## Targeting a prescribed volume per atom of Si3Sn (P-4m2) via the biaxial strain in the (001) plane

At which biaxial strain in the (001) plane does Si3Sn (P-4m2) attain a volume per atom of 23.6 Å³ (tolerance 0.1 Å³)? This is addressed with r2SCAN calculations performed in GPAW 26.7.0. Calculations are available only at the following settings: -0.75, 0, +0.75 and +1.5 %.

An initial run at +1.5 % gives 23.9 Å³.

It is known that stretching a crystal usually gives it more volume. As the value so far is too high, the search moves to 0 %, which gives 23.4 Å³.

The linear estimate is +0.60 %. The nearest setting, +0.75 %, is calculated next and gives 23.6 Å³.

This lies within the tolerance, and the search ends.

All runs described above are listed below in the order performed.

```
strain (%)  volume per atom (Å³)
1.5                         23.9
0                           23.4
0.75                        23.6
```